It is to be found which of 10 crystals of space group R-3 reaches a formation energy of -0.365 eV/atom to within 0.050 eV/atom. For this, rev-vdW-DF2 calculations in VASP are run on one candidate at a time.

The volume per atom of each candidate, as known from earlier calculations, is listed in the following table.

```
candidate  volume per atom (Å³)
CrSiTe3                   27.35
MnPSe3                    22.55
MoSn2S6                   21.60
VCl3                      21.83
CrSiSe3                   21.78
CrSiS3                    18.56
MgTiO3                    10.33
MoSn2Se6                  24.42
CdPTe3                    30.07
TiW2Se6                   20.72
```

The selection is guided by a trend seen in earlier results for crystals of space group R-3: where the volume per atom is larger, the formation energy is mostly higher as well.

A first calculation was made for CrSiTe3, giving -0.125 eV/atom. That is too high, so the next candidate should have a smaller volume per atom: MoSn2Se6, with a volume per atom of 24.42 Å³. It gives -0.344 eV/atom. Since this crystal meets the target, it is taken as the result of the search, which required two runs.